The question addressed was which of 15 crystals of four elements attains a band gap on the k-point mesh of 1.77 eV, within 0.10 eV. The band gap on the k-point mesh was calculated successively for single candidates, using PBE+U with VASP 6.6.1. A gap below 0.1 eV counts as zero.

From earlier calculations, the following values of formation energy are available for the candidates.

\begin{tabular}{lr}
\hline
candidate & formation energy (eV/atom) \\
\hline
K2VCrF8 (P2/c) & -3.158 \\
LuTlNi6O8 (Pm-3) & -1.211 \\
Ba3MnIr2O9 (P6\_3/mmc) & -2.215 \\
CsRb2VF7 (P4/mbm) & -3.134 \\
Sr8CaEuSi6 (I4/m) & -0.411 \\
Cs2RbMn3F9 (P6\_3/mmc) & -3.012 \\
Eu2Cr2MoSi4 (P2\_1/c) & -0.198 \\
Sr3CrCuO6 (C2/c) & -2.497 \\
FeCu2AgF7 (C2/c) & -1.892 \\
K2Nb4Mn2O13 (C2/m) & -2.793 \\
Fe2CoBi3O9 (C2/m) & -1.582 \\
Ba2EuCd3O6 (P6\_322) & -2.066 \\
CaPrCrO4 (Cmc2\_1) & -3.147 \\
VMnCoO4 (C2/m) & -1.963 \\
Li2Ti2VO7 (P2\_1/m) & -2.984 \\
\hline
\end{tabular}

Among crystals of four elements, a higher formation energy has mostly been found together with a smaller band gap on the k-point mesh in earlier results. The choice of the next candidate is guided by this.

The search was started with FeCu2AgF7. Its band gap on the k-point mesh was found to be 0.48 eV.

The value falls short of the target. Accordingly, K2Nb4Mn2O13, whose formation energy is lower at -2.793 eV/atom, was calculated next and yielded 1.67 eV.

This crystal meets the tolerance and is recorded as the result of the search, which required two runs.